For SiO2 (rutile), the c-axis lattice thermal conductivity at 300 K depends on the biaxial strain in the (001) plane. The aim is to find the setting that gives 136.40 W/(m K) within a tolerance of 3.00 W/(m K), and PBEsol calculations in VASP 6.6.1 are used for this. It is assumed that runs are possible at -3, -1.5, 0, +1.5 and +3 % and at no other settings.

The first run, at 0 %, gives 120.89 W/(m K). A value below the target is obtained, and a second point is needed to see the trend. At -3 %, the result is 142.66 W/(m K). If the last two points are joined by a straight line, the target is met at roughly -2.1 %. At -1.5 %, the nearest setting that can be used, the result is 135.15 W/(m K). This is within the tolerance, and the search is ended.